How to pick, from crystals that contain copper, a crystal with a given mean nearest-neighbour distance

Here we search among 10 crystals that contain copper for a crystal with a mean nearest-neighbour distance of 2.64 Å, give or take 0.03 Å. Each candidate is calculated separately with MACE-MPA-0 in MACE.

The following table lists the candidates together with their mean atomic mass, which is already known.

```json
[
  {"candidate": "NiCu2SnS4", "structure": "I-4", "mean atomic mass (u)": 54.1},
  {"candidate": "TlCu2Se2", "structure": "I4/mmm", "mean atomic mass (u)": 97.9},
  {"candidate": "MnCuPd2", "structure": "Heusler", "mean atomic mass (u)": 82.8},
  {"candidate": "Sc2CuAgS4", "structure": "P222_1", "mean atomic mass (u)": 48.7},
  {"candidate": "CdCu2O3", "structure": "P3m1", "mean atomic mass (u)": 47.9},
  {"candidate": "CuAg5Sn2", "structure": "Pmm2", "mean atomic mass (u)": 105.0},
  {"candidate": "YCu3Bi2O6", "structure": "C2/m", "mean atomic mass (u)": 66.1},
  {"candidate": "InCuSn2O6", "structure": "Pmm2", "mean atomic mass (u)": 51.2},
  {"candidate": "Cr3CuN", "structure": "Pm-3m", "mean atomic mass (u)": 46.7},
  {"candidate": "BaCuGe3", "structure": "Fmm2", "mean atomic mass (u)": 83.8}
]
```

Earlier work on crystals that contain copper shows a trend that helps here, since a higher mean atomic mass tends to come with a larger mean nearest-neighbour distance. Following this trend, we can pick the next candidate more sensibly.

1. A first calculation for YCu3Bi2O6 gives 1.96 Å.
2. To bring the value up toward the target, we pick a crystal with a higher mean atomic mass, namely CuAg5Sn2 with 105.0 u. It yields 2.92 Å.
3. From a linear estimate based on the last two results, the target lies at a mean atomic mass of about 93.7 u. Among those left, TlCu2Se2 is nearest (97.9 u) and gives 2.67 Å.

This crystal therefore meets the target of 2.64 Å within the tolerance, and the search stops after three runs.